We searched for the biaxial strain in the (0001) plane that brought the volume per atom of LaYO3 (P3m1) to 14.88 Å³, within 0.02 Å³, using PET-OMat-S calculations performed with UPET 0.3.1. The grid of settings comprised -3.6, -2.4, -1.2 and 0 % only.

The first run, at 0 %, gave 15.21 Å³. Because stretching a crystal usually gives it more volume, and the result up to that point was too high, -2.4 % was chosen next. It gave 14.89 Å³. This was within the tolerance, and the search ended.